## Selecting from crystals that contain zirconium by mean nearest-neighbour distance

Among 11 crystals that contain zirconium, one with a mean nearest-neighbour distance of 2.04 Å within 0.02 Å is sought. PBEsol calculations in VASP 6.6.1, one candidate at a time.

Mean atomic mass, already known, for each candidate:

\begin{tabular}{lrr}
\hline
candidate & structure & mean atomic mass (u) \\
\hline
ZrHfN & Pm & 94.6 \\
ZrHf2SnO8 & Immm & 57.9 \\
ZrVN2 & R-3m & 42.5 \\
ZrTi2WSi4 & I-4m2 & 60.4 \\
ZrGePb2N4 & Cm & 79.3 \\
ZrHfSi3Ge & Cm & 71.1 \\
Zr2Ga & I4/mcm & 84.1 \\
Zr2GeSnO8 & I-4 & 41.8 \\
ZrHfGe2O6 & P4mm & 51.1 \\
ZrTi3S4O4 & Cm & 35.6 \\
KScZr2O6 & I-42m & 36.2 \\
\hline
\end{tabular}

Earlier results for crystals that contain zirconium show that a higher mean atomic mass mostly goes with a larger mean nearest-neighbour distance. This guides the choice of candidates.

First candidate: ZrTi2WSi4, 2.51 Å.

The value is above the target, so the next candidate has a lower mean atomic mass. This is ZrTi3S4O4 (35.6 u), which gives 2.02 Å.

This crystal is the one looked for, and the search ends here.